Using CP2K with PBE+D3, we calculate the effective electron mass of 9 crystals that contain caesium one at a time, until one reaches 0.149 mₑ within 0.010 mₑ.

For each candidate, the band gap from earlier calculations is as follows.

| candidate | structure | band gap (eV) |
|---|---|---|
| Cs2Pb2I3Br2Cl | Fmmm | 1.302 |
| Cs2ClF | R-3m | 4.834 |
| CsCdBr3 | cubic perovskite | 0.699 |
| Cs3HI2 | P4/mmm | 2.880 |
| Cs2GeSnBr4Cl2 | Pmmm | 0.377 |
| Cs2BaPbCl6 | P4/mmm | 2.721 |
| CsGeI3 | cubic perovskite | 0.370 |
| CsRb3Br2Cl2 | I4/mmm | 4.368 |
| Cs2AgSbBr6 | Fm-3m | 0.888 |

Earlier results for crystals that contain caesium show that those with a larger band gap mostly have a larger effective electron mass. This guides the choice of candidates. Starting from Cs3HI2, the calculated effective electron mass is 0.536 mₑ. The value lies above the target. Next is CsGeI3, whose band gap of 0.370 eV is smaller, and it gives 0.071 mₑ. A linear estimate based on the last two results gives a band gap of about 0.791 eV. Of the remaining crystals, CsCdBr3 is closest at 0.699 eV, and its result is 0.146 mₑ. The search is therefore over: this crystal meets 0.149 mₑ.